For PtGe (Pnma), I want to know at which share of Pt replaced by Pd the lattice parameter b equals 3.600 Å to within 0.008 Å. I run SevenNet 0.13.0 with SevenNet-l3i5 at a series of settings to find out. For this question I am limited to the settings 0, 25, 50, 75 and 100 %, and I cannot place runs between them.

My first calculation was at 75 %. The result is 3.653 Å.
That is too high, but from one run I cannot yet say which way the setting should change. A second run at 100 % gives 3.595 Å.
With that, the target of 3.600 Å is met within the tolerance, after two runs in total.
From interpolation between the runs, I put the exact point for 3.600 Å at about 97.8 %.